## A screen of crystals that contain oxygen by band gap

Which of 9 crystals that contain oxygen had a band gap of 0.5 eV, within 0.1 eV? The band gap was calculated for one candidate at a time with r2SCAN in VASP 6.6.1. For each candidate, the mean atomic mass was known beforehand:

| candidate | structure | mean atomic mass (u) |
|---|---|---|
| TiVO4 | Cm | 27.13 |
| Ca3HfGeO7 | I4mm | 40.28 |
| SrTa2SnO6 | P4/mmm | 66.42 |
| Zr3Hf4TiO4 | Cm | 91.62 |
| La3ZnO4 | P-43m | 68.26 |
| TiSn2Pb3O9 | Pm | 70.06 |
| Y2NiO4 | I4/mmm | 42.93 |
| ScIn2Cu3O6 | C2/m | 46.77 |
| Li2TiSiO5 | P4/nmm | 18.87 |

This rule held for crystals that contain oxygen in earlier results: those with a higher mean atomic mass mostly had a smaller band gap. It shaped the order of the search. Y2NiO4 was calculated first. Its band gap came to 0.0 eV. With the result too low, the next pick was TiVO4, whose mean atomic mass was lower at 27.13 u. It gave 0.5 eV. This was the crystal in question, since its value lay within the tolerance of the target.